# Finding the biaxial strain in the (001) plane at which AlGaAsP (Pmm2) reaches a given volume per atom

This search looked for the biaxial strain in the (001) plane that brought the volume per atom of AlGaAsP (Pmm2) to 21.27 Å³, with a tolerance of 0.04 Å³, using PBEsol in VASP. The workflow allowed runs at -3, -2, -1 and 0 % and at no other settings.

The search began at 0 %, which gave 21.51 Å³. Because stretching a crystal usually gives it more volume, a result that was too high indicated which side to search next. The workflow ran -2 % and obtained 21.05 Å³.

Following a straight line through the last two points, the target was expected at about -1.0 %. The next run, at -1 %, gave 21.28 Å³. The result lay close enough to the target of 21.27 Å³, so the search stopped here.